The task is to find, among 10 crystals that contain germanium, one with a transverse speed of sound of 4.73 km/s within 0.06 km/s. Candidates are calculated one after another using PET-OMat-S in UPET.

We already know the mean atomic mass of all the candidates. The values are listed below.

| candidate | mean atomic mass (u) |
|---|---|
| NiIrGe2 (Pmc2_1) | 99 |
| Si14GeC (P3m1) | 30 |
| Ru3WGe4 (R3) | 97 |
| Cd3Ge3B2C2 (P-6m2) | 60 |
| Pt3RuSi3Ge (Pm) | 105 |
| WMoGe (R3m) | 117 |
| Mn3CrCo4Ge4 (C2/m) | 62 |
| MnFeGe4 (I422) | 67 |
| HfCo6Si3Ge3 (P-6m2) | 64 |
| ZnGeN2 (P3m1) | 42 |

Earlier results for crystals that contain germanium show that those with a higher mean atomic mass mostly have a lower transverse speed of sound, and we use this to guide the choice. The first candidate is ZnGeN2, whose transverse speed of sound comes out at 3.73 km/s. Too low. A lower mean atomic mass should help, so Si14GeC is next, with a mean atomic mass of 30 u. It gives 4.72 km/s. As this falls within the tolerance, the search ends with this crystal, after two runs in total.